The aim is to find which of 12 crystals of two elements has a volume per atom of 24.6 Å³, to within 0.8 Å³. The volume per atom is calculated for one candidate at a time with r2SCAN+rVV10 in the unnamed code. Each candidate's mean atomic mass is known beforehand and is given in the table below.

```
candidate            mean atomic mass (u)
CdS (zinc blende)                      72
Cr2Al (I4/mmm)                         44
NbCo2 (cubic Laves)                    70
Sb2O5 (P2_1/c)                         46
MnBr2 (R-3m)                           72
HfAu3 (R-3m)                          192
BeO (P4_2/mnm)                         13
HfSe2 (CdI2 type)                     112
SnI2 (R-3m)                           124
ZrTe2 (Pa-3)                          115
BP (Fmm2)                              21
Ti2In5 (P4/mbm)                        96
```

Among crystals of two elements, a higher mean atomic mass has mostly gone with a larger volume per atom in earlier results. This trend is used to choose which candidate to try. A first calculation, for BP, returns 16.7 Å³. With the value below the target, a candidate with a higher mean atomic mass is needed, and NbCo2 (70 u) gives 12.3 Å³. The result for NbCo2 moved away from the target, against the rule of thumb, so the mean atomic mass is evidently not the only factor. The search continues. With the value below the target, a candidate with a higher mean atomic mass is needed, and SnI2 (124 u) gives 40.7 Å³. A straight line through the two most recent results gives an estimated mean atomic mass of 93 u for the target. Ti2In5, whose mean atomic mass of 96 u is the nearest available, gives 21.2 Å³. Linear estimate from the last two results: mean atomic mass about 101 u. Closest remaining candidate: HfSe2, at 112 u. Result: 25.2 Å³. This meets the target of 24.6 Å³ to within tolerance, and the search among the crystals ends.